Search over biaxial strain in the (0001) plane for the strain normal to the plane of Ti2AlC (P6_3/mmc)

Which biaxial strain in the (0001) plane brings the strain normal to the plane of Ti2AlC (P6_3/mmc) to 0.66 %, within 0.07 %? PBEsol calculations in the unnamed plane-wave code are made at several settings to find out. Runs are available only at -1.5, -0.75, +0.75 and +1.5 %.

The search starts at +1.5 %, which gives -0.67 %. It is known that a crystal that is stretched in a plane usually gets thinner across it. The value so far being too low, +0.75 % was chosen next and gave -0.34 %.

A linear estimate points to roughly -1.52 %, so the next run is at the nearest setting, -1.5 %. It gives 0.70 %. The target of 0.66 % is met within the tolerance, and the search is complete.